To find the share of Si replaced by Hf at which Si3SnO8 (Immm) attains a lattice parameter b of 6.61 Å, within 0.04 Å, we performed a series of SevenNet-l3i5 calculations with SevenNet 0.13.0. Since runs are possible only at 0, 33.3, 66.7 and 100 %, the answer is restricted to these values.

We began at 100 %, where the calculation yields 6.87 Å. With the first run at the edge of the range giving too high a value, the search could continue in one direction only, and the run at 66.7 % then gave 6.70 Å.

The direction of the last step was correct, but its size was insufficient. A run further along, at 33.3 %, gives 6.48 Å. The search closed without success. Of the two adjacent settings 33.3 % and 66.7 %, whose results enclose the target of 6.61 Å, 66.7 % comes nearer with 6.70 Å, but still lies outside the tolerance, as does the other. Interpolating linearly between them gives about 53 % for the target.